The goal here is to find, among 9 crystals of space group F-43m that contain silicon, a crystal with a mean nearest-neighbour distance of 2.4231 Å, within 0.0300 Å. Each candidate is calculated separately with MACE-MPA-0 in MACE.

Before the search begins, the mean atomic mass is known for every candidate. The table lists these values.

| candidate | mean atomic mass (u) |
|---|---|
| Mg4SiSnO8 | 27 |
| NbFeCoSi | 59 |
| MnFePdSi | 61 |
| MnAlCoSi | 42 |
| Si7Ge8Sn | 56 |
| MnCoRuSi | 61 |
| TiSiO4 | 23 |
| WSiO4 | 46 |
| K2MgSiO4 | 24 |

In earlier results for crystals of space group F-43m that contain silicon, the mean atomic mass and the mean nearest-neighbour distance mostly rise together, so a higher mean atomic mass points to a larger mean nearest-neighbour distance. This guides the choice. The search starts with MnCoRuSi, which gives 2.5119 Å. The value lies above the target. We therefore choose a crystal with a lower mean atomic mass, namely Si7Ge8Sn (56 u), which gives 2.4249 Å. With a result this close to 2.4231 Å, this crystal is the answer, found after two runs.